At which biaxial strain in the (001) plane does the density of CdO (rock salt) come to 7.74 g/cm³, within 0.01 g/cm³? This is determined by calculations with PET-OMat-S in UPET 0.3.1. Only -2, -1, 0, +1 and +2 % are available as settings for the runs.

Starting at 0 %, the result is 7.79 g/cm³.

Status: the value is too high. It is known that stretching a crystal usually lowers its density. Setting +1 % lies on the side this indicates, and its result is 7.72 g/cm³.

No available setting meets the target. Settings 0 % and +1 % are adjacent and bracket 7.74 g/cm³, yet both miss it by more than the tolerance. Closest result: +1 %, with 7.72 g/cm³. A straight line between the two results crosses the target near +0.7 %.